## Which biaxial strain in the (11-20) plane gives ZnCd2Se3 (P3m1) the wanted density

The question was at which biaxial strain in the (11-20) plane the density of ZnCd2Se3 (P3m1) reached 5.582 g/cm³, within 0.010 g/cm³. We answered it with Stillinger-Weber calculations in LAMMPS. The available settings were -1.5, -0.75, 0, +0.75 and +1.5 %. No others could be used.

First we tried 0 %. That gave 5.634 g/cm³.

Stretching a crystal usually lowers its density. The value so far was too high, so this fixed the side to search. We ran +0.75 % and obtained 5.578 g/cm³.

This was within the tolerance. The search stopped.

Interpolating between the runs, exactly 5.582 g/cm³ would have been reached at about +0.696 %.